One at a time, 15 crystals that contain selenium are examined with PET-OMAD-S in UPET to find a crystal whose formation energy comes to −1.06 eV/atom, within 0.04 eV/atom. The candidates are listed below together with their mean atomic mass, which is known beforehand.

| candidate | mean atomic mass (u) |
|---|---|
| Sn3TeSe3S2 (R3) | 87.20 |
| Cd3Te2Se (Cm) | 111.90 |
| Mg5TeSe3S (Cm) | 51.81 |
| MgAu2SnSe4 (C2/m) | 106.60 |
| ZrPtSn2Se8 (C2/m) | 96.29 |
| CdPbSe2 (Cm) | 119.39 |
| LiAg3Se2 (C2/m) | 81.42 |
| Li8SeS3 (Pm-3m) | 19.22 |
| Pb3Te2Se (P-3m1) | 159.30 |
| MgScSe2I (I-4m2) | 70.82 |
| RhSb2Se8 (P-1) | 88.93 |
| Cu2HgSnSeS3 (Cm) | 77.69 |
| Zn5TeSe2S2 (Imm2) | 67.66 |
| Mg3BeSe4 (P-43m) | 49.73 |
| Zn2Cd4Se3S3 (P3m1) | 76.12 |

Among crystals that contain selenium, previous calculations indicate that a higher mean atomic mass usually goes with a higher formation energy. This trend informs which candidate to examine next.

Calculated first, Zn2Cd4Se3S3 has a formation energy of −0.62 eV/atom.

Since the value is too high, the next candidate should have a lower mean atomic mass. Mg3BeSe4, with 49.73 u, gives −1.07 eV/atom.

The result identifies this crystal as the one sought, which concludes the search.